**Finding the biaxial strain in the (11-20) plane that gives ZnS (P6_3mc) a chosen band gap**

Our task is to find the biaxial strain in the (11-20) plane for which the band gap of ZnS (P6_3mc) comes to 2.14 eV, allowing a deviation of 0.01 eV. The calculations are done with PBEsol in VASP 6.6.1. Runs were not possible at arbitrary settings. We could use -0.5, 0, +0.5 and +1 % and no others.

To start, we try 0 %, which gives 2.12 eV.

The value is below the target. With only one point we cannot yet say in which direction to move, so we try -0.5 % next and get 2.14 eV. The value is within the tolerance, which completes the search after two runs.